Which of 12 crystals that contain potassium has a linear thermal expansion coefficient at 300 K of 41.5 ×10⁻⁶/K (tolerance 1.0 ×10⁻⁶/K)? Candidates are evaluated sequentially with PET-OMAD-S in UPET 0.3.1.

The shear modulus of the candidates, known from previous calculations, is listed below.

| candidate | structure | shear modulus (GPa) |
|---|---|---|
| KInSe2 | I4/mcm | 12 |
| K2AgP | Cmcm | 13 |
| KNa3F4 | Pm-3m | 25 |
| K2Mg2SbP | Imma | 16 |
| K4HF3 | Pm-3m | 16 |
| KInTe2 | I4/mcm | 11 |
| KZnP | P6_3/mmc | 27 |
| K4Li4SeS3 | I4mm | 17 |
| KNa3Br4 | Pm-3m | 11 |
| KNa3I4 | Pm-3m | 7 |
| KNa3Cl4 | Pm-3m | 13 |
| KNbO2 | P6_3/mmc | 88 |

Earlier results for crystals that contain potassium show that a higher shear modulus mostly accompanies a smaller linear thermal expansion coefficient at 300 K. This trend guides the choice of candidates.

1. The first candidate, KInSe2, gives a linear thermal expansion coefficient at 300 K of 35.9 ×10⁻⁶/K.
2. The value falls short of the target. KInTe2, whose shear modulus is lower at 11 GPa, is calculated next. It gives 20.8 ×10⁻⁶/K.
3. For KInTe2, the deviation from the target increased against expectation. Shear modulus alone does not determine the outcome. Since the value falls short, we try KNa3I4, whose shear modulus is lower at 7 GPa. It gives 42.2 ×10⁻⁶/K.

The crystal therefore matches the target of 41.5 ×10⁻⁶/K within tolerance, after three runs.